Calculations with WC in GPAW 26.7.0 were used to find which of 12 crystals that contain cadmium has a minimum direct gap of 1.100 eV, within 0.100 eV. We calculated one candidate at a time. The mean atomic mass of each candidate is already known and is listed below.

| candidate | structure | mean atomic mass (u) |
|---|---|---|
| ZnCdSe2 | P-4m2 | 83.9 |
| SrCd2As2 | P-3m1 | 92.5 |
| Zn3CdSe3S | R3m | 72.2 |
| Cd2Ge2AsP3 | C2 | 67.2 |
| CsCdCl3 | cubic perovskite | 70.3 |
| BeCdSi2As4 | I-4 | 59.7 |
| Cd6SeS5 | P3m1 | 76.1 |
| Cd2TeSe | P3m1 | 107.8 |
| NaCdCl3 | cubic perovskite | 48.4 |
| CdSiAs2 | I-42d | 72.6 |
| CdHgS2 | P6_3mc | 94.3 |
| SrCdF4 | P4/mmm | 46.0 |

Among crystals that contain cadmium, a higher mean atomic mass mostly goes with a smaller minimum direct gap, according to earlier results. We use this to guide the search.

For the first candidate, Cd6SeS5, the minimum direct gap came out as 0.655 eV.

To raise the result, the next candidate needed a lower mean atomic mass. CsCdCl3, with 70.3 u, gave 2.270 eV.

Drawing a straight line through the last two results gives a mean atomic mass of about 74.5 u for the target. We chose CdSiAs2, at 72.6 u, and obtained 0.551 eV.

With the result below the target, we turned to Zn3CdSe3S, whose mean atomic mass of 72.2 u is lower. It yielded 1.070 eV.

It is therefore the crystal that was looked for. The search required four runs.